We seek the biaxial strain in the (001) plane for which the density of HfPt2SnSe8 (P2/m) equals 7.761 g/cm³ within 0.010 g/cm³. The calculations are done with r2SCAN+rVV10 using VASP. Runs were possible only at the settings -1.5, -0.75, 0, +0.75 and +1.5 %.

A first calculation at 0 % returns 7.664 g/cm³. The result so far is too low. It is known that stretching a crystal usually lowers its density. The next run therefore uses -1.5 %. It gives 7.766 g/cm³. The tolerance is met, and the search stops after two runs. An interpolation between the runs places an exact value of 7.761 g/cm³ near -1.426 %.